# The density of crystals of space group Amm2: locating a target value

Exercise: which of 12 crystals of space group Amm2 has a density of 4.30 g/cm³, within 0.20 g/cm³? The density is calculated with PBE in VASP 6.6.1, one candidate at a time.

We start from the mean atomic mass, which is known for all candidates:

```
candidate,mean atomic mass (u)
Li4SiSnP4,30
TaMo2CN2,69
Zr3HfSe8,90
RbScHf2O6,58
Fe5CoB6,34
KScHf2O6,54
Be3CdO4,25
ZrW3Si8,72
Zr2SnPb3O9,71
Sc2Ga3InN6,41
Al2B2PN3,19
NaScHf2O6,52
```

Among crystals of space group Amm2, a higher mean atomic mass mostly goes with a higher density. This is known from earlier results, and it guides our choice.

For TaMo2CN2, the first candidate, we get 10.85 g/cm³. Too high. We move to a lower mean atomic mass and choose Be3CdO4 (25 u). This gives 4.34 g/cm³. This crystal is the one we were looking for.